For Si (I-43m), we look for the pressure that gives a change in volume per atom of −2.20 % (within 0.08 %). Calculations with SCC-DFTB in DFTB+ will tell us. The answer must come from the settings we can actually run. Those are 0.5, 1, 1.5 and 2 GPa, and only those.

Our starting point is 0.5 GPa. There the value is −0.56 %. The first run sat at the edge of the available settings. Its result was too high, so every remaining candidate lies on one side. We try 1.5 GPa and get −1.63 %. From a straight line through the last two results, we expect the target near 2.03 GPa. The nearest setting on offer is 2 GPa. There we get −2.15 %. That is within the tolerance, so the search ends.